A crystal with a chosen maximum gap near the Fermi level among silicon-doped crystals

Among 14 silicon-doped crystals, the task is to find one with a maximum gap near the Fermi level of 2.134 eV, within 0.070 eV. Candidates were run with r2SCAN+D3(BJ) in the unnamed plane-wave code, one by one.

Earlier calculations give the following values of distance to the site's neighbours for the candidates.

```
candidate	crystal structure	defect	mean distance to neighbours (Å)
GeSe2	I-42d	Si-doped, cell of 48 atoms	2.2804
YScInN3	I4mm	Si-doped, cell of 30 atoms	2.5883
Al5As2P3	I-4m2	Si-doped, cell of 50 atoms	2.3618
AlInO3	P6_3/mmc	Si-doped, cell of 30 atoms	1.7599
AlGa3P4	P-4m2	Si-doped, cell of 32 atoms	2.3839
MoSe2	P6_3/mmc	Si-doped, cell of 24 atoms	2.3875
HfS3	P2_1/m	Si-doped, cell of 32 atoms	2.7764
In2O3	R-3c	Si-doped, cell of 30 atoms	2.1350
Bi2Te2S	R-3m	Si-doped, cell of 35 atoms	2.9719
BaLaAlS4	P2_1/m	Si-doped, cell of 28 atoms	2.1182
Al2GaTe3	C2/m	Si-doped, cell of 36 atoms	2.5596
ZnGeN2	Pna2_1	Si-doped, cell of 32 atoms	2.2485
Ga3InSe4	P3m1	Si-doped, cell of 32 atoms	2.3767
TiPBr	P3m1	Si-doped, cell of 27 atoms	2.5280
```

For silicon-doped crystals, previous calculations suggest a simple rule: where the distance to the site's neighbours is larger, the maximum gap near the Fermi level is mostly smaller. The next candidate is picked accordingly.

The first candidate is Si-doped HfS3, whose maximum gap near the Fermi level comes out at 0.393 eV. Since the value is too low, the next candidate should have a smaller distance to the site's neighbours. That is Si-doped BaLaAlS4, at 2.1182 Å, and it yields 2.119 eV. That settles it. This crystal is the one looked for, after two runs in total.